## Choice of thickness of a film with (001) faces for a target ionisation energy of ZrO2 (Pnma)

Runs with PBEsol in the unnamed plane-wave code determine at which thickness of a film with (001) faces the ionisation energy of ZrO2 (Pnma) comes to 6.190 eV, within 0.002 eV. Runs can be made at 4.8, 9.7, 14.5 and 19.4 Å and at no other settings.

A first run at 14.5 Å gives 6.195 eV. This is too high, and one run does not show which way to go. A second run at 19.4 Å gives 6.199 eV. The wrong direction was taken. On the other side, 9.7 Å gives 6.189 eV. The result is within tolerance, which ends the search after three runs.